The aim here is to find the pressure at which the mean nearest-neighbour distance of ScAuGe (P6_3mc) reaches 2.6525 Å, within 0.0040 Å. The calculations use TPSS in VASP. Only the settings 0, 5, 10 and 15 GPa were available for the calculations.

Our first run is at 0 GPa, and it comes out at 2.6839 Å. The value so far is too high. Since pressure usually brings the atoms closer together, the next setting should lie on the side that corrects this, so we try 5 GPa, which gives 2.6510 Å. That is close enough to the target of 2.6525 Å, and the search stops after two runs.